Using VASP 6.6.1 with LDA, I determine which of 16 crystals of space group P3m1 has a mean nearest-neighbour distance of 2.470 Å, to within 0.020 Å, by calculating one candidate after another.

For every candidate I already have the mean atomic mass:

| candidate | mean atomic mass (u) |
|---|---|
| In2SeS | 85.17 |
| TiMo3C4 | 47.97 |
| VMoP2 | 52.21 |
| TaVCN | 64.48 |
| Ga2InAs2N | 69.69 |
| WMoTe2Se2 | 115.49 |
| Ge7Sn | 78.39 |
| GeBiSb3S7 | 72.61 |
| Zr5Hf3N8 | 68.98 |
| ZnCdHg2Te2S2 | 112.29 |
| HfMoPC | 79.36 |
| Zn2TeS | 72.60 |
| YGaBiN3 | 68.27 |
| Zn8SeS7 | 51.65 |
| Cd3Te2Se | 111.90 |
| CdPbS2 | 95.93 |

In earlier results for crystals of space group P3m1, the ones with a higher mean atomic mass have mostly shown a larger mean nearest-neighbour distance. This guides which candidate I try next.

Run 1: Ga2InAs2N, with a mean nearest-neighbour distance of 2.236 Å.

With the result below the target, I go to a higher mean atomic mass and calculate CdPbS2 (95.93 u). It gives 2.567 Å.

Drawing a straight line through the last two results gives a mean atomic mass of about 88.24 u for the target. Of those left, In2SeS is closest, at 85.17 u. The result is 2.563 Å.

With the result above the target, I go to a lower mean atomic mass and calculate Zn2TeS (72.60 u). It gives 2.378 Å.

A straight line through the last two results puts the target at a mean atomic mass of about 78.85 u. Among the remaining candidates, Ge7Sn comes nearest (78.39 u). It gives 2.468 Å.

That matches the target of 2.470 Å within the tolerance, and I stop after five runs.